At which strain along [11-20] under uniaxial stress does the volume per atom of AlInCu2Se4 (P-3m1) reach 25.271 Å³, within 0.010 Å³? I answer this with PBE calculations in VASP 6.6.1. The available settings are 0, +0.75, +1.5 and +2.25 %, and I have no runs between them.

At 0 %, the first result is 24.991 Å³.

So far the result is too low, and stretching a crystal usually gives it more volume. I therefore tried +0.75 % next and got 25.087 Å³.

The last two runs, joined by a straight line, point to about +2.19 %. I take +2.25 % as the nearest setting and obtain 25.265 Å³.

With 25.265 Å³ at +2.25 %, the search ends after three runs.